Finding the biaxial strain in the (0001) plane at which V2PtSnSe8 (P3m1) reaches a given density

The question was which biaxial strain in the (0001) plane gave V2PtSnSe8 (P3m1) a density of 6.690 g/cm³, within 0.010 g/cm³. It was answered with calculations using rev-vdW-DF2 in VASP. The workflow allowed runs at -2, -1, 0, +1 and +2 % and at no other settings.

A first calculation was made at 0 %. The result was 6.564 g/cm³.

The run left the value too low. As stretching a crystal usually lowers its density, the setting was moved to -1 %, and the result was 6.625 g/cm³.

From the last two runs, a linear estimate placed the target near -2.1 %. The nearest available setting, -2 %, gave 6.688 g/cm³.

This value was accepted as within the tolerance, which ended the search.

The complete set of runs, in the order they were submitted, is given in the table that follows.

```
strain (%)  density (g/cm³)
0                     6.564
-1                    6.625
-2                    6.688
```